**Identification of a crystal with a specified formation energy among crystals that contain zirconium**

Calculations with MACE-MPA-0 in MACE 0.3.16 were run one candidate at a time to find which of 10 crystals that contain zirconium gives a formation energy of -2.8498 eV/atom within 0.1000 eV/atom. Values of volume per atom for all candidates, taken from previous calculations, were as follows.

| candidate | structure | volume per atom (Å³) |
|---|---|---|
| SrCaZrHfO6 | I-4 | 13.777 |
| KLaZr2O6 | Pmm2 | 14.752 |
| ZrZnCu2Se4 | I-42m | 23.910 |
| ZrHf3O8 | P2/m | 12.886 |
| Ba3Zr2Te7 | I4/mmm | 37.459 |
| ZrIr2MoSi2 | Pmc2_1 | 15.123 |
| ZrHf2NbS8 | P-4m2 | 20.193 |
| CaZrHfPbO6 | F-43m | 14.383 |
| BaNaZrBiO6 | P4_2/mmc | 15.132 |
| ZrHf3S8 | P-4m2 | 20.691 |

The candidates were ordered using a trend found in earlier results for crystals that contain zirconium: those with a larger volume per atom mostly had a higher formation energy. The first candidate was ZrIr2MoSi2, with a formation energy of -0.8508 eV/atom. The value was above the target. ZrHf3O8 followed, with a smaller volume per atom of 12.886 Å³, and yielded -3.6530 eV/atom. By linear estimate, the target corresponded to a volume per atom of about 13.527 Å³. SrCaZrHfO6 was the closest remaining match at 13.777 Å³ and gave -3.4484 eV/atom. The value was below the target. KLaZr2O6 followed, with a larger volume per atom of 14.752 Å³, and yielded -3.3054 eV/atom. The search ended without a match. Based on the results so far and the rule that guided the search, the wanted crystal was expected to have a volume per atom between 14.752 Å³ and 15.123 Å³, but none of the untried candidates fell in that range. The closest result was that of KLaZr2O6, at -3.3054 eV/atom.